**A wanted formation energy sought among crystals of 5 elements**

Calculations with PBE+D3 in CP2K are made for one candidate at a time, to find which of 13 crystals of 5 elements has a formation energy of -1.373 eV/atom within 0.060 eV/atom.

The table below gives the mean atomic mass, which is known beforehand for each candidate.

```
candidate       structure  mean atomic mass (u)
Bi4Sb4Te3Se3S6         Pm                106.75
Li2H4BrClO2        P2_1/m                 16.53
Zn4In2CuAgSe8        Amm2                 80.90
GaIn4Sb3AsP            Cm                100.02
Al4In8SbAsP10          Cm                 63.87
Al3GaSbAs2P            Pm                 56.66
CsRbIn2BrCl5         Imm2                 70.52
Al5GaAsPN4             P3                 30.55
SrLiAlIn2P4         P-42m                 52.79
Al3In5Sb4As2P2         Cm                 84.62
AlGa2InSb2As2          Pm                 84.33
Cs2GeSnBr4Cl2        Pmmm                 84.77
LuAlGaInO6             Cm                 48.25
```

Earlier results for crystals of 5 elements show that a higher mean atomic mass mostly goes with a higher formation energy. This is used to guide the choice.

For GaIn4Sb3AsP, taken first, the formation energy is found to be -0.183 eV/atom. The result exceeds the target, and a candidate with a lower mean atomic mass is therefore chosen, namely Al3GaSbAs2P (56.66 u). It yields -0.393 eV/atom. Too high a value is obtained, so the search moves to a lower mean atomic mass. For Li2H4BrClO2, with 16.53 u, the result is -1.403 eV/atom. The target value of -1.373 eV/atom is reached with this crystal, after three runs in total.